Target volume per atom for VNi2 (Immm): search over biaxial strain in the (010) plane

For VNi2 (Immm), the biaxial strain in the (010) plane giving a volume per atom of 10.93 Å³ within 0.01 Å³ is located by calculations with PBEsol in VASP 6.6.1. Runs can be performed at -1.5, -0.75, 0, +0.75 and +1.5 %, and at no other setting.

At 0 %, the first run yields 10.99 Å³.

It is known that stretching a crystal usually gives it more volume. As the value was too high, the search moved to -1.5 %, and the result was 10.87 Å³.

A linear estimate based on the last two runs points to about -0.75 %, and the nearest available setting, -0.75 %, yields 10.93 Å³.

The deviation from the target is within the tolerance. The search therefore ends.